The task is to find the biaxial strain in the (0001) plane at which ZnSnO3 (R3c) has a mean nearest-neighbour distance of 2.004 Å, within 0.002 Å. The calculations use PBE in VASP. Runs are possible only at -3.6, -2.4, -1.2 and 0 %.

A first calculation at 0 % yields 2.034 Å. So far the value is too high. It is known that stretching a crystal usually moves its atoms apart. This points to -2.4 % as the next setting. The result is 2.012 Å.

By a straight line through the last two results, the target lies at about -3.3 %. The nearest setting available is -3.6 %. There the result is 2.003 Å. This is within the tolerance. The search ends.